Among 9 crystals of three elements, a crystal is sought whose formation energy equals -1.279 eV/atom, within 0.050 eV/atom. Each candidate is calculated in turn with LDA in CP2K 2026.2.

Each candidate's volume per atom, from earlier calculations, appears in the table below.

```
candidate  structure  volume per atom (Å³)
Mg3SiSe         P3m1                 21.26
Mg2Tl3As3       P4mm                 22.66
Si2Ge3Sn        Imm2                 22.54
MgZr2O5         Cmcm                 13.13
Al4As3P        P-43m                 21.71
SnC3O8            C2                  9.09
ZrSnSe4         P2/m                 24.45
GaAlSb2         R-3m                 22.79
MgSnN2          P3m1                 13.68
```

Guided by earlier results for crystals of three elements, in which a larger volume per atom mostly came with a higher formation energy, the search picks its candidates accordingly. The first candidate is Al4As3P, with a calculated formation energy of -0.530 eV/atom. Since the result exceeds the target, the next candidate is Mg3SiSe, with a smaller volume per atom of 21.26 Å³. Its result is -0.273 eV/atom. The rule of thumb fails for Mg3SiSe, whose result moved away from the target, indicating that the volume per atom does not account for everything. More candidates follow. Because the last result is too high, MgSnN2 is chosen next for its smaller volume per atom, 13.68 Å³. It yields -0.486 eV/atom. This is too high, so a crystal with a smaller volume per atom comes next: SnC3O8, whose volume per atom is 9.09 Å³. It gives -1.267 eV/atom. That crystal meets the target of -1.279 eV/atom, and the search stops here.